Among 12 crystals of space group C2/c, the search looks for a band gap of 3.61 eV, within 0.20 eV. Each candidate is calculated in turn with HSE06@PBE in GPAW 26.7.0. The structures used here were relaxed with PBE in advance. The table gives the known mean atomic mass for every candidate.

| candidate | mean atomic mass (u) |
|---|---|
| LiAuO2 | 59 |
| YTaO4 | 56 |
| SiO2 | 20 |
| LiAlSi2O6 | 19 |
| Na4B2O5 | 18 |
| BaC2 | 54 |
| Zr3HfO8 | 48 |
| GaAuS3 | 73 |
| InAuS3 | 82 |
| Cd2As3I | 96 |
| CaAl4O7 | 22 |
| Li6Hf2S7 | 42 |

Earlier results for crystals of space group C2/c show that those with a higher mean atomic mass mostly have a smaller band gap. This guides the choice here.

Calculated first, Zr3HfO8 has a band gap of 6.15 eV. The result exceeds the target, so the search moves to a higher mean atomic mass: GaAuS3 (73 u) yields 1.15 eV. A linear estimate gives a mean atomic mass of about 61 u. The closest remaining candidate is LiAuO2, at 59 u, with 2.81 eV. On a straight line through the last two points, the target lies near a mean atomic mass of 52 u. BaC2 (54 u) is nearest and yields 3.32 eV. After four runs, the search stops without a result. The results so far and the rule behind the search put the mean atomic mass of the wanted crystal between 48 u and 54 u. No untried candidate lies in that range. The closest result was BaC2, with 3.32 eV.